## Which of the crystals that contain iron meets the net spin moment per atom requirement

Among 12 crystals that contain iron, we look for one whose net spin moment per atom equals 1.623 μB within 0.050 μB. GPAW calculates the net spin moment per atom at the revPBE level for one candidate at a time. The structures are relaxed with PBEsol first and then used as they are. The table below lists the density of states near the Fermi level of each candidate from earlier calculations.

| candidate | structure | DOS within 0.2 eV of the Fermi level (states/eV per atom) |
|---|---|---|
| Sr2FeCuO6 | Fm-3m | 0.420 |
| MnFeSb2O6 | R3 | 0.326 |
| FeCoNiPd | Pmmm | 0.661 |
| Fe3SbO6 | R3 | 0.734 |
| Fe4Si3Sn | R3 | 0.827 |
| FeO | P4_2/mmc | 0.927 |
| Fe4Si3Pb | R3 | 0.822 |
| Fe2Co3Ni3 | P-4m2 | 0.736 |
| FeCo6Pt | P4/mmm | 1.138 |
| Fe2As | P4/nmm | 0.969 |
| YScFe4 | F-43m | 0.791 |
| Fe4N | Pm-3m | 1.278 |

The choice draws on earlier results for crystals that contain iron: where the density of states near the Fermi level is higher, the net spin moment per atom is mostly larger as well.

We start with Fe4N, which gives 1.755 μB.

The result exceeds the target. We move to a lower density of states near the Fermi level and take FeCo6Pt (1.138 states/eV per atom), which yields 1.599 μB.

This crystal satisfies the target of 1.623 μB within the tolerance, and the search closes after two runs.